We search 15 films that contain strontium for one with a surface energy of 0.671 J/m², within 0.030 J/m², and calculate the surface energy with PET-MAD-S 1.6 in UPET for one candidate at a time. The table shows the mean nearest-neighbour distance of every candidate, taken from earlier calculations.

| candidate | crystal structure | film | mean nearest-neighbour distance (Å) |
|---|---|---|---|
| SrSnSe2(11-20) | R-3m | 8.8 Å | 2.81 |
| SrW2O6(010) | C2/m | 13.2 Å | 1.93 |
| BaSrI2F2(11-20) | R-3m | 8.5 Å | 2.85 |
| SrAlGe(11-20) | P-6m2 | 6.5 Å | 2.76 |
| SrHfBiSb(11-20) | R3m | 6.4 Å | 2.95 |
| SrMg2(10-10) | P6_3/mmc | 16.7 Å | 3.34 |
| SrCaMg4(10-10) | P6_3mc | 16.5 Å | 3.30 |
| SrCuAs(11-20) | P6_3/mmc | 8.4 Å | 2.58 |
| SrBrF(100) | P4/nmm | 8.4 Å | 2.66 |
| SrPdP(11-20) | P6_3/mmc | 6.1 Å | 2.59 |
| SrHfB2C2(11-20) | P-3m1 | 8.9 Å | 1.98 |
| SrPb(010) | Cmcm | 12.4 Å | 3.32 |
| Sr2CuO3(001) | Immm | 19.0 Å | 2.13 |
| SrF2(110) | fluorite | 12.2 Å | 2.45 |
| SrAgBiSe3(010) | P2_1/m | 4.2 Å | 2.70 |

Earlier results for films that contain strontium show that those with a larger mean nearest-neighbour distance mostly have a lower surface energy, and this guides the choice. We start with SrBrF(100), which gives 0.516 J/m². The last value lies below the target, so the next candidate needs a smaller mean nearest-neighbour distance. We choose SrF2(110) (2.45 Å), which gives 0.662 J/m². With this result the crystal matches 0.671 J/m², and the search stops after two runs.